Volume per atom of NiPd2PtSi4 (Pm) as a function of biaxial strain in the (001) plane

Goal: find the biaxial strain in the (001) plane at which the volume per atom of NiPd2PtSi4 (Pm) equals 13.94 Å³ to within 0.02 Å³. Method: LDA calculations in SIESTA. The available settings are -1.5, -0.75, 0, +0.75 and +1.5 %. Values between them cannot be run.

Run 1 is at +0.75 % and gives 13.86 Å³.

At this point the result is too low. It is known that stretching a crystal usually gives it more volume. Applying this, the next setting is +1.5 %, and the run gives 13.95 Å³. This lies within the tolerance around the target, and the search is complete after two runs.